Search over 8 crystals that contain aluminium for a formation energy of −0.676 eV/atom within 0.010 eV/atom. Method: r2SCAN in GPAW, one candidate per run.

Earlier calculations give the mean nearest-neighbour distance of each candidate:

```
candidate   structure  mean nearest-neighbour distance (Å)
AlP          P4_2/mnm                               2.3557
AlFeCo2       Heusler                               2.4560
AlGa4As5         Imm2                               2.4576
AlInO3            R3c                               1.9315
Mn2AlCo         F-43m                               2.5633
Al2AsP             Cm                               2.3954
Ti3V3Al2C4      P-3m1                               2.1710
AlGaIn2Se4       I222                               2.6613
```

In earlier results for crystals that contain aluminium, mean nearest-neighbour distances and formation energies mostly rise together, a larger mean nearest-neighbour distance going with a higher formation energy. This guides the choice.

1. Mn2AlCo comes first and yields −0.235 eV/atom.
2. Too high, hence AlFeCo2, with mean nearest-neighbour distance 2.4560 Å, which is smaller. It gives −0.404 eV/atom.
3. The last two results, joined by a straight line, point to a mean nearest-neighbour distance near 2.2833 Å. AlP, at 2.3557 Å, comes nearest and gives −0.683 eV/atom.

This matches −0.676 eV/atom within the tolerance, so this crystal is the one looked for.